The target is a band gap of 1.221 eV, within 0.100 eV. The candidates are 16 crystals that contain zinc. They are calculated one after the other with PW91 in SIESTA 5.4.2. The mean atomic mass is known for every candidate. It is given below:

| candidate | structure | mean atomic mass (u) |
|---|---|---|
| Mg3ZnO4 | Amm2 | 25.3 |
| ZnCdSeS | P3m1 | 72.2 |
| ZnO | zinc blende | 40.7 |
| ZnCd3Te4 | P-43m | 114.1 |
| ZnTe | wurtzite | 96.5 |
| Sr2ZnN2 | I4/mmm | 53.7 |
| ZnS | zinc blende | 48.7 |
| Mg2Zn2CdO5 | R3m | 37.2 |
| ZnCdO2 | P4/mmm | 52.4 |
| ZnAg | CsCl type | 86.6 |
| ZnPt3 | Cu3Au type | 162.7 |
| Zn5SeS4 | R3m | 53.4 |
| ZnPtAs2 | R3m | 102.6 |
| ZnNiSb | half-Heusler | 81.9 |
| ZnH2SO5 | P-1 | 19.9 |
| Zn12WMo | R-3m | 76.0 |

The choice is guided by earlier results. For crystals that contain zinc, a higher mean atomic mass mostly means a smaller band gap.

First comes ZnH2SO5. The calculated band gap is 4.386 eV. Above target. We move to a higher mean atomic mass and calculate ZnCd3Te4, at 114.1 u. This gives 0.771 eV. By a linear estimate, the target corresponds to a mean atomic mass of about 102.4 u. Among those left, ZnPtAs2 (102.6 u) is closest. The calculation gives 0.000 eV. ZnPtAs2 does not follow the rule of thumb. Its result lies further from the target. The mean atomic mass is clearly not the only factor, and the search goes on. Since the result is too low, the next choice is ZnCdSeS, with a lower mean atomic mass of 72.2 u. The calculation gives 1.183 eV. Its result lies within the tolerance of the target value, 1.221 eV. This crystal is the one sought.